The aim is a volume per atom of 17.272 Å³ for TaAg3 (Cu3Au type), within 0.030 Å³, and the setting to vary is the strain along [111] under uniaxial stress. Each run is an AM05 calculation in SIESTA. The runs I have available cover -3, -1.5, 0, +1.5 and +3 % and nothing in between.

My first calculation is at 0 %. It gives 17.096 Å³. So far the result is too low, and I know that stretching a crystal usually gives it more volume. That points me to +3 %. It gives 17.317 Å³. With the target somewhere between the results at 0 % and +3 %, I choose +1.5 % next. There I get 17.190 Å³. Between +1.5 % and +3 % there is no further setting to try, and the target 17.272 Å³ lies between their results. Neither result is within the tolerance. I take +3 % as the closest, giving 17.317 Å³, and estimate by a straight line that +2.5 % would hit the target.